The question is at which strain along [010] under uniaxial stress the volume per atom of KHf2BiO6 (Pmm2) reaches 13.82 Å³, within 0.02 Å³. We answer it with SCAN calculations in VASP. The settings we can actually compute are -3, -1.5, 0, +1.5 and +3 %, and no others.

We start at 0 % and get 13.85 Å³.

We are too high at the moment. We know that stretching a crystal usually gives it more volume. That points to -1.5 %, which gives 13.77 Å³.

-1.5 % and 0 % are neighbouring settings, and the target of 13.82 Å³ lies between their results. Neither result is within the tolerance, though. The closer one is 0 %, at 13.85 Å³. A straight line between the two results reaches 13.82 Å³ at about -0.6 %.